At which share of La replaced by Y does LaCuO2 (R-3m) have a lattice parameter c of 16.8899 Å? A deviation of up to 0.0070 Å is accepted. The search uses PBEsol calculations run in the unnamed code. Runs are possible only at the following settings: 0, 33.3, 66.7 and 100 %.

Run 1: 33.3 %. Result: 16.8188 Å.

The value is too low. A single run cannot show the direction. So a second run is made at 66.7 %, giving 16.8616 Å.

By a straight line through the last two points, the target lies near 89 %. 100 % is the nearest setting available. It yields 16.8862 Å.

The tolerance is met. The search concludes with three runs in total.